Searching crystals of space group Cm for a crystal of given volume per atom

Which of 15 crystals of space group Cm has a volume per atom of 9.86 Å³, within 0.70 Å³? The volume per atom is computed one candidate at a time with r2SCAN+D3(BJ) in the unnamed code.

Candidates and their known mean atomic mass:

| candidate | mean atomic mass (u) |
|---|---|
| Ga4SeS3 | 56.76 |
| Hg3BiSbS2Cl8 | 85.35 |
| AlGa2InO6 | 37.72 |
| Ga4AsP3 | 55.84 |
| GaInAsN | 68.37 |
| Bi5SbTe9 | 154.34 |
| Al4AsP3 | 34.47 |
| ScAlGa4N6 | 36.24 |
| Sb6Te4Se4S | 105.93 |
| ScAlN2 | 24.99 |
| In4AsP3 | 78.39 |
| GaIn5Se6 | 93.14 |
| GaBP2 | 35.62 |
| Ga2AsI | 85.32 |
| AgCNO | 37.47 |

For crystals of space group Cm, previous calculations show mean atomic mass and volume per atom mostly rising together: a higher mean atomic mass, a larger volume per atom. The choice follows from that. The first candidate is AgCNO, with a volume per atom of 13.84 Å³. Since the value is too high, the next candidate is ScAlN2, whose mean atomic mass is lower (24.99 u). Result: 9.79 Å³. That is the one, so no further candidates need to be checked.